**The pressure at which MgRuP2 (R3m) reaches the wanted density**

You wanted to know what pressure brings the density of MgRuP2 (R3m) to 3.96 g/cm³, give or take 0.01 g/cm³. I ran PET-OMAD-S calculations in UPET 0.3.1 to find out. The set-up only allows runs at 0, 1, 2, 3 and 4 GPa, so I can't check any intermediate values.

I started at 1 GPa, which gave 3.91 g/cm³.

Because pressure raises the density, a value that is too low tells you which side of the range to search. I therefore went to 2 GPa and got 3.96 g/cm³.

That falls within the tolerance, so no further runs were needed.